## Which share of Se replaced by S gives MgCd4HgSe6 (Cm) the lattice parameter a we want

You want to know what share of Se replaced by S brings the lattice parameter a of MgCd4HgSe6 (Cm) to 15.790 Å, give or take 0.040 Å. I find out with SevenNet-0 in SevenNet. I can run the calculations at 0, 33.3, 50, 83.3 and 100 % and at no other settings.

The first run, at 100 %, gives 15.420 Å.

A value below the target came from the very first run, which used an extreme setting. Only the settings on the opposite side are left, and 83.3 % is tried next, giving 15.535 Å.

A straight line through the last two runs reaches the target at about 46 %. The nearest setting available is 50 %, and it gives 15.772 Å.

It falls within the tolerance, which ends the search after three runs.